Finding the pressure that gives Zr3Al3C5 (P6_3/mmc) the mean nearest-neighbour distance we want

At what pressure does the mean nearest-neighbour distance of Zr3Al3C5 (P6_3/mmc) reach 2.1387 Å, to within 0.0010 Å? In this example we answer that question with PET-OMat-S calculations in UPET. Runs are possible at 0, 1.5, 3, 4.5 and 6 GPa, and at no other settings in between or beyond these.

The first run, at 1.5 GPa, gives 2.1441 Å. So far the value is too high. Since pressure usually brings the atoms closer together, the next setting to try is 4.5 GPa, which gives 2.1338 Å.

Fitting a straight line to the last two runs puts the target at about 3.1 GPa. Running at the nearest available setting, 3 GPa, we obtain 2.1388 Å. This is within the tolerance, so the search ends here.

Here, in order, is the full list of runs that we have just worked through.

```
pressure (GPa)  mean nearest-neighbour distance (Å)
1.5                                          2.1441
4.5                                          2.1338
3                                            2.1388
```